### A crystal with the chosen Fermi velocity among crystals that contain nitrogen

Of 10 crystals that contain nitrogen, I want the one whose Fermi velocity is 3.117 ×10⁵ m/s, within 0.200 ×10⁵ m/s. Calculations with r2SCAN+SOC in the unnamed code are done for one candidate at a time. These calculations start from structures relaxed earlier with r2SCAN.

For all candidates the mean atomic mass is known in advance:

```
candidate        mean atomic mass (u)
YZrN2 (R-3m)                       52
TaNbN2 (P3m1)                      75
TiMoCN (R3m)                       42
Sr2N (R-3m)                        63
Ba2N (R-3m)                        96
VWN2 (Imm2)                        66
In2AsN (R3m)                       80
ZrTiN2 (P4/mmm)                    42
Ca2N (R-3m)                        31
TiWCN (R3m)                        64
```

The choice is guided by earlier results for crystals that contain nitrogen. In these, crystals with a higher mean atomic mass mostly have a lower Fermi velocity.

First candidate: TiMoCN, with a Fermi velocity of 5.425 ×10⁵ m/s. Too high, so I pick VWN2, whose mean atomic mass is higher at 66 u. Its result is 3.936 ×10⁵ m/s. A linear estimate from the last two results gives a mean atomic mass of about 79 u. The closest remaining candidate is In2AsN (80 u). Its result is 3.580 ×10⁵ m/s. The result is above the target. I turn to a crystal with a higher mean atomic mass, Ba2N (96 u), which gives 3.159 ×10⁵ m/s. The search is complete after four runs, since this crystal is the one that was looked for.